For SiO2 (P6_222), the biaxial strain in the (10-10) plane is varied until the volume per atom is within 0.030 Å³ of 13.449 Å³. All runs use r2SCAN in VASP. No runs are provided outside the set -2, -1, 0, +1 and +2 %.

Run 1: 0 %, result 13.671 Å³. The current value is too high. Since stretching a crystal usually gives it more volume, the next setting is -1 %, which gives 13.537 Å³. From the last two points, a straight line predicts the target at about -1.7 %. Running at -2 %, the nearest available value, gives 13.399 Å³. The search ends without a match. The target 13.449 Å³ lies between the results for the adjacent settings -2 % and -1 %, and both are outside the tolerance. -2 % comes closest (13.399 Å³). A straight line between the two results gives about -1.6 %.